Which of 10 crystals of two elements has a band gap of 1.270 eV, within 0.070 eV? To find out, we run HSE06@PBE calculations in GPAW, one candidate per run. Before any of these calculations, the crystal structures had been relaxed with rVV10, which is another method.

Already known for each candidate is its mean atomic mass, shown below.

```
candidate,structure,mean atomic mass (u)
WSe2,R3m,113.9
GeSe,Pnma,75.8
WS2,R3m,82.7
SiP,C2/m,29.5
SnS,Pnma,75.4
GaP,P6_3/mmc,50.3
AlN,P-6m2,20.5
WO2,R3m,71.9
BN,P6_3/mmc,12.4
WTe2,R3m,146.3
```

We can lean on earlier results here. For crystals of two elements, a higher mean atomic mass mostly comes with a smaller band gap.

We start with WO2, whose band gap comes out as 1.698 eV. That is too high, so a crystal with a higher mean atomic mass comes next: WS2, with a mean atomic mass of 82.7 u. It gives 1.498 eV. The value is too high. A crystal with a higher mean atomic mass is taken next, WSe2 (113.9 u), and gives 1.419 eV. The result exceeds the target, and the search turns to a higher mean atomic mass. The choice is WTe2, at 146.3 u, which yields 1.244 eV. This is the crystal that meets 1.270 eV, and we stop.